**Matching a desired net spin moment per atom within a set of crystals of space group Fmm2**

We look for a crystal among 9 crystals of space group Fmm2 whose net spin moment per atom is 1.50 μB, to within 0.05 μB. Each candidate is calculated in turn with PBEsol, using Quantum ESPRESSO. The table below gives the density of states near the Fermi level of the candidates, as obtained in earlier calculations.

```
candidate    DOS within 0.2 eV of the Fermi level (states/eV per atom)
FeCoNi2B2                                                         0.91
MnCoNi2B2                                                         0.85
CoNi3B2                                                           0.70
FeCo2NiB2                                                         1.02
Tl2OsBr3Cl3                                                       0.49
MgVAs                                                             0.98
Li2VSe2                                                           0.53
MnFe2Co2                                                          1.25
CoNi2PtB2                                                         0.60
```

In earlier results for crystals of space group Fmm2, crystals with a higher density of states near the Fermi level were mostly found to have a larger net spin moment per atom. This is taken into account when selecting the next candidate.

1. The search begins with Tl2OsBr3Cl3. Its calculated net spin moment per atom is 0.22 μB.
2. That is below the target, so we choose FeCo2NiB2, whose density of states near the Fermi level of 1.02 states/eV per atom is higher. It gives 0.71 μB.
3. The result lies below the target. We therefore move to a higher density of states near the Fermi level and calculate MnFe2Co2 (1.25 states/eV per atom), which yields 1.95 μB.

According to the search rule and the results of the three runs made so far, the wanted density of states near the Fermi level lies between 1.02 states/eV per atom and 1.25 states/eV per atom. None of the crystals not yet tried lies in that range. The search therefore ends without a match, the closest result being that of MnFe2Co2 at 1.95 μB.